The hunt for a set formation energy among crystals of space group R3 that contain oxygen

There are 8 crystals of space group R3 that contain oxygen to choose from, and the target is a formation energy of -1.27 eV/atom, within 0.04 eV/atom. Each candidate gets its own PBEsol calculation in Quantum ESPRESSO 7.5.

The mean atomic mass of every candidate is already known and is listed below.

| candidate | mean atomic mass (u) |
|---|---|
| GaHgSn2O6 | 60.4 |
| YGa2InO6 | 43.9 |
| KNaTaNbO6 | 43.2 |
| GaAgSn2O6 | 51.1 |
| ZnCdSi2O6 | 33.0 |
| GaAuSn2O6 | 60.0 |
| GaCuSn2O6 | 46.7 |
| VIr3O6 | 72.4 |

Previous results offer a hint for crystals of space group R3 that contain oxygen: where the mean atomic mass is higher, the formation energy is mostly higher too. To begin, GaCuSn2O6 is calculated. Its formation energy is -1.45 eV/atom. To bring the value up, a crystal with a higher mean atomic mass is chosen: GaAgSn2O6, at 51.1 u. It gives -1.41 eV/atom. Since the value is below the target, GaAuSn2O6 follows, its mean atomic mass of 60.0 u being higher. It returns -1.27 eV/atom. This is the crystal the search was looking for, found after three runs.